## Looking for the right band gap among crystals of space group Cm

Among 17 crystals of space group Cm, we calculate the band gap of one candidate at a time with PBEsol in GPAW 26.7.0, looking for one within 0.09 eV of 0.97 eV. The mean atomic mass of every candidate is already known:

```
candidate     mean atomic mass (u)
Zn2Be2Te3S                   70.46
GeB12C2                      15.09
BeCd4Te3Se2                  99.94
MgCd4HgSe6                   95.70
Si5GeC2                      29.63
AlB2N3                       15.10
Ga8In2Sb5As5                 88.54
Mg3Zn5O8                     32.99
Mg5TeSe2S2                   47.12
InSn2SbSe5                   96.54
CdSnO2                       65.78
Al2InBi2As                  110.28
Zn5HgTe6                    107.76
GaBAsN                       42.37
LiLu4CuAg2S8                 77.66
CrMoN3F3                     30.87
PtWTe2S2                    116.37
```

Among crystals of space group Cm, a higher mean atomic mass has mostly gone together with a smaller band gap in earlier results. That helps decide which candidate to try.

First up is BeCd4Te3Se2, and its band gap is 0.64 eV. The value lies below the target. A crystal with a lower mean atomic mass should help, so Ga8In2Sb5As5 (88.54 u) is next, giving 0.00 eV. So Ga8In2Sb5As5 went the wrong way. The rule of thumb does not always hold, and the mean atomic mass is only part of the picture. Since the value falls short, we look for a lower mean atomic mass and choose Mg5TeSe2S2, with 47.12 u. Its result is 1.71 eV. A straight line through the last two results puts the target at a mean atomic mass of about 65.04 u. Of the crystals left, CdSnO2 comes closest, at 65.78 u, and it gives 0.94 eV. That matches the target of 0.97 eV, so this crystal is the one the search was after.